Adjusting strain along [0001] under uniaxial stress to reach a chosen volume per atom in CoCuAg2 (R3m)

Goal: a volume per atom of 14.656 Å³ (tolerance 0.010 Å³) for CoCuAg2 (R3m), by adjusting the strain along [0001] under uniaxial stress. Method: PBE in VASP 6.6.1. Calculations can be carried out at -3, -2, -1 and 0 % and at no other setting.

I started at 0 % and obtained 14.800 Å³. So far the result is too high. It is known that stretching a crystal usually gives it more volume. On that basis I continued with -2 %, which gave 14.654 Å³. The result lies within the tolerance of the target, so no further runs are needed. By interpolation between the runs, the value would equal 14.656 Å³ at about -1.97 %.